# Finding the biaxial strain in the (001) plane that gives SnPb2SeS2 (I4/mmm) a desired mean nearest-neighbour distance

Using Quantum ESPRESSO with PBEsol, we looked for the biaxial strain in the (001) plane at which SnPb2SeS2 (I4/mmm) attains a mean nearest-neighbour distance of 2.925 Å, accepting results within 0.001 Å. Runs are available at -0.75, 0, +0.75 and +1.5 % and at no other settings.

A first run at 0 % returns 2.921 Å. The value so far is too low. Since stretching a crystal usually moves its atoms apart, the next run moved to +1.5 %, which gave 2.928 Å. From a straight line through the last pair of results, the target should be reached near +0.86 %. The nearest setting available to us is +0.75 %, and it yields 2.927 Å. The search ends without a match. Settings 0 % and +0.75 % are neighbours, and their results bracket the target of 2.925 Å without either falling within the tolerance. The closest is +0.75 %, with 2.927 Å. Interpolating linearly between them puts the target at roughly +0.50 %.